We look for the biaxial strain in the (010) plane that brings the in-plane stress of MgGeO3 (Cmcm) to -9.712 GPa, within 0.800 GPa, using rMS-RPBEl calculations in VASP. Each candidate setting must come from this list: -2, -1, +1 and +2 %.

We start at +1 % and obtain 3.852 GPa. The current value is too high. It is known that more stretching needs more tensile stress, so the search shifts to -1 % and finds -4.474 GPa.

A linear estimate places the target around -2.3 %. We take the nearest setting, -2 %, and obtain -9.575 GPa. This result lies close enough to the target of -9.712 GPa, and the search ends after three runs.